Which of 9 crystals of space group P3m1 has a minimum optical phonon frequency of 12.3 cm⁻¹ within 3.0 cm⁻¹? To answer this, candidates were calculated one after another using LDA as implemented in CP2K.

The candidates and their known mean atomic mass are as follows.

| candidate | mean atomic mass (u) |
|---|---|
| ScAlP2 | 33.5 |
| Hg4TeSeS2 | 134.1 |
| In2AsN | 79.6 |
| Cd2Hg2SeS3 | 100.1 |
| Cd2AsBr | 94.9 |
| ScAlN2 | 25.0 |
| ScAlAs2 | 55.4 |
| Ca2PCl | 36.6 |
| In2PN | 68.7 |

For crystals of space group P3m1, earlier calculations indicate that the minimum optical phonon frequency is mostly lower where the mean atomic mass is higher. This relation informed the order in which candidates were examined.

We began with Cd2AsBr, obtaining a minimum optical phonon frequency of 28.5 cm⁻¹. Being above the target, this result points to a higher mean atomic mass. Cd2Hg2SeS3, with 100.1 u, was therefore calculated next and gives 21.9 cm⁻¹. Since the result is too high, a candidate with a higher mean atomic mass was selected, namely Hg4TeSeS2 (134.1 u), which gives 12.6 cm⁻¹. This crystal is therefore the one sought, and the search ends here.